# Linear thermal expansion coefficient at 300 K among crystals that contain lead

Among 13 crystals that contain lead, one is sought whose linear thermal expansion coefficient at 300 K equals 31.85 ×10⁻⁶/K, to within 0.60 ×10⁻⁶/K. Candidates are calculated one after another with PET-OMAD-S, using UPET.

For each candidate the shear modulus is known from prior calculations, as set out below.

| candidate | structure | shear modulus (GPa) |
|---|---|---|
| LaPb3S4 | Pm-3m | 17.8 |
| Mg3PbS4 | Pm-3m | 40.9 |
| CaPb3S4 | Pm-3m | 28.1 |
| YZnPb | half-Heusler | 12.2 |
| Pb4SeS3 | Pm-3m | 24.6 |
| CdPb2Te3 | P-3m1 | 17.0 |
| CdPb3Te4 | R-3m | 16.3 |
| Ca2Pb | antifluorite | 13.5 |
| SnPb2SeS2 | P-3m1 | 25.0 |
| CaPbSe2 | P4/mmm | 26.1 |
| CaPb | P4/mmm | 18.4 |
| Mg4GePb | P4/mmm | 29.9 |
| Si2SnPbO8 | Cmmm | 105.3 |

Prior results for crystals that contain lead suggest that the linear thermal expansion coefficient at 300 K is mostly smaller where the shear modulus is higher, and the search makes use of this relation.

The initial candidate, CaPb, gives a value of 15.80 ×10⁻⁶/K. As the result is too low, YZnPb is chosen next, its shear modulus of 12.2 GPa being lower. It produces 31.45 ×10⁻⁶/K. YZnPb meets the target with a value of 31.45 ×10⁻⁶/K. The search required two runs.